We now ask at which pressure the density of Ge6TeSe5 (C2/m) reaches 6.578 g/cm³, to within 0.030 g/cm³, and we answer this with calculations using MS2 in VASP. In answering this, we are restricted to the settings at which a run can be made, namely 0, 2, 4 and 8 GPa.

The first run, at 2 GPa, gives 6.103 g/cm³. So far the result is too low. Physics tells us that pressure raises the density, and following that hint we move to 8 GPa, where the value comes out at 6.561 g/cm³. This meets the target of 6.578 g/cm³ within the tolerance, which brings the search to an end.